Among 16 crystals of four elements, one with a mean nearest-neighbour distance of 2.33 Å, within 0.02 Å, is sought. The mean nearest-neighbour distance is calculated for one candidate at a time at the r2SCAN level with the unnamed plane-wave code. The following table gives the mean atomic mass of each candidate, which is known in advance.

<table>
<tr><th>candidate</th><th>mean atomic mass (u)</th></tr>
<tr><td>ZnAlAsS (R3m)</td><td>49.84</td></tr>
<tr><td>TiNb2AlC2 (P6_3/mmc)</td><td>47.45</td></tr>
<tr><td>GaInSbP (R3m)</td><td>84.32</td></tr>
<tr><td>HfTi2MoO8 (Cmmm)</td><td>41.51</td></tr>
<tr><td>Ti3MoCN (Imm2)</td><td>44.26</td></tr>
<tr><td>Co3Mo3Si2Ge2 (Pm)</td><td>66.61</td></tr>
<tr><td>Ni4PtRuSi6 (I-42m)</td><td>58.29</td></tr>
<tr><td>Ti3WCN (Imm2)</td><td>58.91</td></tr>
<tr><td>Ba2TaRuO6 (Fm-3m)</td><td>65.27</td></tr>
<tr><td>SrAlSiH (P3m1)</td><td>35.92</td></tr>
<tr><td>MgGePN (P3m1)</td><td>35.48</td></tr>
<tr><td>Zr3HfIn6Au6 (I-42m)</td><td>145.18</td></tr>
<tr><td>CaCdBi4O12 (Pm)</td><td>65.58</td></tr>
<tr><td>Ni4CuSn2Sb (I4/mmm)</td><td>82.19</td></tr>
<tr><td>NiPtSiGe (Pmc2_1)</td><td>88.62</td></tr>
<tr><td>La2ScInO6 (R-3)</td><td>53.36</td></tr>
</table>

In previous results for crystals of four elements, the mean atomic mass and the mean nearest-neighbour distance tend to rise together, so a higher mean atomic mass is taken to indicate a larger mean nearest-neighbour distance when candidates are selected.

The search begins with CaCdBi4O12, for which a mean nearest-neighbour distance of 2.12 Å is calculated.

The result lies below the target, and the next candidate is therefore NiPtSiGe, whose mean atomic mass is higher at 88.62 u. A value of 2.37 Å is obtained.

Taking a straight line through the preceding two results, a mean atomic mass near 84.93 u is predicted. Among the remaining crystals, GaInSbP (84.32 u) is nearest and yields 2.53 Å.

The value obtained for GaInSbP does not follow the expected trend, suggesting that factors other than mean atomic mass play a role. Further candidates are calculated. A lower mean atomic mass is sought next because the value is too high, and Co3Mo3Si2Ge2, with a mean atomic mass of 66.61 u, gives 2.32 Å.

With this value, the target of 2.33 Å is reached, and this crystal was taken as the answer after four runs.